# Share of Zr replaced by Nb as a means of setting the Young's modulus of ZrC (rock salt)

For ZrC (rock salt), the question is which share of Zr replaced by Nb brings the Young's modulus to 482 GPa, within 5 GPa. This is answered by calculations with PBEsol in VASP. Runs are limited to 0, 25, 50 and 100 %, and no intermediate settings are available.

We begin at 25 %, which gives 451 GPa. Because this is below the target and one run cannot show the trend, a second run at 0 % is needed. It yields 411 GPa. A linear estimate from the last two results places the target near 44 %. We therefore run at 50 %, the closest available setting, and obtain 480 GPa. The target value is thus reached within the tolerance, and the search ends at this point.